For Si (diamond), the uniaxial stress is to be brought to 2.7 GPa, within 0.4 GPa, by varying the strain along [110] under uniaxial stress. Calculations with LDA in GPAW supply the values. Runs can be performed at -2.4, -1.2, +1.2 and +2.4 % and at no other settings.

Run one is made at +1.2 % and gives 1.9 GPa. So far the result is too low. It is known that more stretching needs more tensile stress. The search therefore moves to +2.4 %, which gives 3.7 GPa. The results for +1.2 % and +2.4 %, two neighbouring settings, enclose the target of 2.7 GPa, yet neither is within the tolerance. No setting is found. The best available is +1.2 %, with 1.9 GPa. Linear interpolation between the two suggests about +1.7 %.